## Identifying a crystal with a specified transverse speed of sound among crystals of two elements

The aim was to find which of 12 crystals of two elements has a transverse speed of sound of 3.6 km/s, within 0.1 km/s. Candidates were calculated one after another using Tersoff in LAMMPS. The volume per atom of each candidate is known from earlier calculations and is listed below.

```
candidate    structure  volume per atom (Å³)
SiGe             P-3m1                  21.3
Si5Ge7              Cm                  21.5
Si3Ge7             R3m                  21.8
ZnO           wurtzite                  11.8
SiGe11              Cm                  22.4
Si3C              Imm2                  14.5
Si11Ge3            R3m                  20.6
Si13Ge              Cm                  20.2
Si9Ge              R3m                  20.3
SiGe       zinc blende                  21.3
SiGe             P-6m2                  21.3
SiGe              P3m1                  21.3
```

The search is guided by a trend seen in earlier results for crystals of two elements. In these, a larger volume per atom is mostly accompanied by a lower transverse speed of sound.

The first candidate was Si13Ge, with a transverse speed of sound of 4.5 km/s. The value was too high. The next candidate, SiGe11, has a larger volume per atom of 22.4 Å³, and it gave 3.4 km/s. A linear estimate from the last two results places the target near a volume per atom of 22.0 Å³. The closest remaining candidate is Si3Ge7 (21.8 Å³), which gave 3.6 km/s. It is therefore the crystal that was looked for. The search required three runs.